Selecting from crystals of space group P-6 by bulk modulus

Among 11 crystals of space group P-6, we want one with a bulk modulus of 273 GPa, give or take 6 GPa. The calculations use PET-OMat-S in UPET and treat one candidate per run. Earlier calculations give the mean nearest-neighbour distance of each candidate, listed in the table below.

\begin{tabular}{lr}
\hline
candidate & mean nearest-neighbour distance (Å) \\
\hline
TaMoN2 & 2.059 \\
Fe6AsP2 & 2.267 \\
TiPt6Si2 & 2.518 \\
Ru3Mo3SiGe2 & 2.482 \\
TiTa2Nb2WN6 & 2.074 \\
Ni3Pd3Si2Ge & 2.393 \\
La3Mg3Ga2Tl & 3.062 \\
Ti6AlBSb & 2.556 \\
Fe6As2P & 2.295 \\
Hf3Si3N8 & 1.837 \\
AlPd6BBi & 2.429 \\
\hline
\end{tabular}

To choose the next candidate, the workflow relies on earlier results for crystals of space group P-6: in these, a larger mean nearest-neighbour distance mostly comes with a lower bulk modulus.

The search begins with TaMoN2, whose bulk modulus is 323 GPa.

Since the value is too high, we pick Fe6As2P, whose mean nearest-neighbour distance is larger at 2.295 Å. The calculation gives 160 GPa.

A straight line through the last two results puts the target at a mean nearest-neighbour distance of about 2.131 Å. Of the candidates left, TiTa2Nb2WN6 comes nearest (2.074 Å), and it gives 281 GPa.

The result is above the target. We move to a crystal with a larger mean nearest-neighbour distance, Fe6AsP2 at 2.267 Å, and obtain 196 GPa.

For a target of 273 GPa, the results so far and the search rule place the required mean nearest-neighbour distance between 2.074 Å and 2.267 Å. None of the candidates not yet tried has a mean nearest-neighbour distance in that window, so the search ends without a match after four runs. The best result was 281 GPa, found for TiTa2Nb2WN6.